Finding a crystal with a given maximum zone-centre phonon frequency without LO shift among crystals of space group I4/mmm

Let us find, among 12 crystals of space group I4/mmm, one whose maximum zone-centre phonon frequency without LO shift is 348.22 cm⁻¹ within 20.00 cm⁻¹. We calculate the candidates one by one with PET-MAD-S 1.6 in UPET 0.3.1. Here is the volume per atom of each candidate, taken from earlier calculations.

| candidate | volume per atom (Å³) |
|---|---|
| K2MgCl2F2 | 23.274 |
| Sn5Te4S | 31.103 |
| KNi2Se2 | 20.037 |
| Sc2InN3 | 11.762 |
| CaNi2P2 | 14.073 |
| NbGe2 | 16.212 |
| Hf2Ag | 20.425 |
| Zr2HfTi2N5 | 11.149 |
| NbMo2 | 16.468 |
| SrAl4 | 22.190 |
| Hf2Ta3C5 | 11.612 |
| K2AgF4 | 17.498 |

To choose the next candidate, we use a trend from earlier results for crystals of space group I4/mmm: where the volume per atom is larger, the maximum zone-centre phonon frequency without LO shift is mostly lower.

Starting with KNi2Se2, we get 218.66 cm⁻¹. This is too low, so a crystal with a smaller volume per atom is chosen next: NbGe2, with a volume per atom of 16.212 Å³. It gives 207.91 cm⁻¹. Contrary to what we expected, NbGe2 is further from the target. Clearly, more than the volume per atom matters. Since the result is too low, Hf2Ta3C5 comes next. Its volume per atom of 11.612 Å³ is smaller. The calculation gives 607.93 cm⁻¹. The last two results define a straight line that meets the target at a volume per atom of around 14.599 Å³. The nearest remaining crystal is CaNi2P2 (14.073 Å³), which gives 338.03 cm⁻¹. This crystal fits the target, and the search is done.